**Volume per atom of CdSe (wurtzite) as a function of strain along [1-100] under uniaxial stress**

We determine, with Stillinger-Weber in LAMMPS 22 Jul 2025, the strain along [1-100] under uniaxial stress at which CdSe (wurtzite) attains a volume per atom of 27.676 Å³ to within 0.030 Å³. Calculations are available only at -2.4, -1.2, 0, +1.2 and +2.4 %.

A first calculation at -1.2 % yields 27.505 Å³. The result so far is too low. Given that stretching a crystal usually gives it more volume, 0 % is run next and yields 27.681 Å³.

This is within tolerance, and the search ends. An exact 27.676 Å³ would follow at about -0.03 %, interpolated between runs.